For CuAgHgSnTe4 (I-4), the mean nearest-neighbour distance should come to 2.6487 Å, within 0.0010 Å, and the task is to find the biaxial strain in the (001) plane that does this. Calculations are made with PBEsol in Quantum ESPRESSO. For reference, the settings that can be run are 0, +0.75, +1.5 and +2.25 %. Values in between cannot be computed directly.

Starting at 0 %, the calculation gives 2.6391 Å. So far the result is too low. It is known that stretching a crystal usually moves its atoms apart. That points to +0.75 % as the next setting, and it gives 2.6450 Å. A straight line through the last two runs reaches the target at about +1.22 %. The nearest available setting is +1.5 %, which gives 2.6517 Å. Result: no suitable setting. +0.75 % and +1.5 % are adjacent, and the target of 2.6487 Å falls between their values, though neither is within the tolerance. Of the two, +1.5 % is closer, giving 2.6517 Å. Linear interpolation suggests the target would be met at about +1.16 %.